# Finding the biaxial strain in the (100) plane that gives RhIrO4 (Cmmm) the right density

To settle which biaxial strain in the (100) plane yields a density of 9.03 g/cm³ for RhIrO4 (Cmmm), within 0.03 g/cm³, a series of PBE calculations was run in VASP 6.6.1. Runs are available at -2, -1, 0, +1 and +2 % and at no other settings.

The first run, at 0 %, gives 9.19 g/cm³.

It is known that stretching a crystal usually lowers its density. Since the value found so far is too high, the search shifts accordingly to +1 %, where the result is 9.05 g/cm³.

This is within the tolerance of the target value, so no further runs are needed.